### Finding the biaxial strain in the (001) plane at which ZnCd2Hg3Te3S3 (Cm) reaches a set in-plane stress

Aim of these runs: find the biaxial strain in the (001) plane at which the in-plane stress of ZnCd2Hg3Te3S3 (Cm) comes to −0.4 GPa within 0.1 GPa. Method: PBEsol, program: the unnamed code. Runs are possible at -1, -0.5, +0.5 and +1 % only, so I have to work with those points.

I start at −1 %, which gives −0.9 GPa.

The last result is too low, and more stretching needs more tensile stress. I therefore chose +0.5 % as the next setting. Result: 0.4 GPa.

From a straight line through the last two runs the target should lie at about −0.42 %. At −0.5 %, the closest I can use, I get −0.4 GPa.

That is inside the tolerance, and I need no further runs.